The question was at which strain along [0001] under uniaxial stress the band gap of Al3GaO6 (R3) comes to 4.41 eV, within 0.02 eV. We answered it with PBEsol calculations in VASP. The accessible settings are restricted to 0, +1.5, +3 and +4.5 %.

The starting point was 0 %, which gave 4.77 eV.

Starting at the limit of the range, the first run gave too high a value. The remaining settings all lie on one side of it. Of these, +3 % comes next. Its run gives 4.56 eV.

A linear estimate from the last two runs places the target near +5.1 %. We used the nearest available setting, +4.5 %, and obtained 4.41 eV.

This lies within the tolerance of the target value. No further runs are needed.